Using the unnamed code and PBEsol, the maximum zone-centre phonon frequency without LO shift of 13 crystals of space group P3m1 is calculated one candidate at a time until a value of 459.43 cm⁻¹ within 30.00 cm⁻¹ is found.

The table below lists the mean nearest-neighbour distance of each candidate, taken from earlier calculations.

| candidate | mean nearest-neighbour distance (Å) |
|---|---|
| MgZn3Te4 | 2.644 |
| InAgAu2Sb | 2.793 |
| HfTa2SiC4 | 2.005 |
| MgHg2Te3 | 2.804 |
| Al5InN6 | 1.908 |
| GaAuPd2Sn | 2.603 |
| Al5InSbN5 | 1.987 |
| WMoGe | 2.678 |
| InAu2Sn | 2.757 |
| GaIn5SbN5 | 2.157 |
| TaVSi | 2.501 |
| Al3GaIn2P6 | 2.392 |
| HfTaNbC3 | 2.235 |

A trend is known from earlier results for crystals of space group P3m1: a larger mean nearest-neighbour distance mostly goes with a lower maximum zone-centre phonon frequency without LO shift. It is applied here to guide the choice. For Al5InSbN5, the first candidate, a maximum zone-centre phonon frequency without LO shift of 836.14 cm⁻¹ is obtained. With the result too high, TaVSi is calculated next, as its mean nearest-neighbour distance of 2.501 Å is larger. The value obtained is 412.24 cm⁻¹. A linear estimate from the last two results places the target at a mean nearest-neighbour distance near 2.444 Å. The closest remaining candidate is Al3GaIn2P6, at 2.392 Å, which yields 450.83 cm⁻¹. This is the crystal that was looked for. The search is concluded after three runs.